Which of 9 crystals that contain titanium gives a transverse speed of sound of 4.15 km/s? We accept results within 0.07 km/s. Calculations use PBEsol in the unnamed plane-wave code, one candidate at a time. The mean atomic mass is already known for every candidate. It is listed below.

```
candidate   structure  mean atomic mass (u)
TiTaRhRu         P4mm                 108.2
TiAlCuRh        F-43m                  60.3
TiNi6Si4        P-6m2                  46.6
Zr2HfTiN4       I-4m2                  58.1
HfTiAl4         F-43m                  55.7
Ti2SiC         Pmc2_1                  34.0
BaSrZrTiO6      F-43m                  46.0
TiNb2Mo3       P4/mmm                  86.9
TiPtMo2      P4_2/mmc                 108.7
```

We pick candidates using earlier results for crystals that contain titanium. In that group, a higher mean atomic mass mostly means a lower transverse speed of sound. We start with TiNi6Si4. The result is 3.48 km/s. The result is below the target. The next candidate should have a lower mean atomic mass. We take Ti2SiC, whose mean atomic mass is 34.0 u, and get 5.30 km/s. Drawing a straight line through the last two results gives a mean atomic mass of about 42.0 u. We pick BaSrZrTiO6, whose mean atomic mass of 46.0 u is closest. It gives 4.16 km/s. This crystal matches the target within the tolerance. The search is done.